**Number of layers and the band gap of CdI2 (CdI2 type)**

Calculations with LDA in FLEUR are used to determine the number of layers at which CdI2 (CdI2 type) has a band gap of 2.142 eV, within 0.003 eV. The geometries come from an earlier relaxation with PBE+D3(BJ). Calculations are available only at 1, 2, 3 and 4 layers, so the question can be answered only for these settings.

The search begins at 1 layer, where the result is 2.265 eV. Because the opening run at the extreme end of the range already produced a value above the target, the search could move in one direction only. At 3 layers the result was 2.143 eV. In total two runs were needed, as this result falls within the tolerance.